## Finding the share of Ti replaced by Sn that gives BaSr2Ti3O9 (P-3m1) the wanted maximum zone-centre vibration frequency

Question: at which share of Ti replaced by Sn does BaSr2Ti3O9 (P-3m1) reach a maximum zone-centre vibration frequency of 749.0 cm⁻¹, to within 0.7 cm⁻¹? The answer comes from PBE calculations run in VASP. Runs exist for 0, 33.3, 66.7 and 100 % and for no other settings.

Starting at 0 %, we get 762.5 cm⁻¹. An extreme setting was tried first. The value there is too high. Only one direction is left open. Setting 33.3 % is run next. It yields 759.5 cm⁻¹. Still short of the target, though moving the right way. Going on to 66.7 % gives 753.6 cm⁻¹. Going by a straight line through the last two runs, the target should be at about 93 %. Running at the nearest setting, 100 %, gives 749.2 cm⁻¹. This is close enough to the target of 749.0 cm⁻¹, and the search ends after four runs.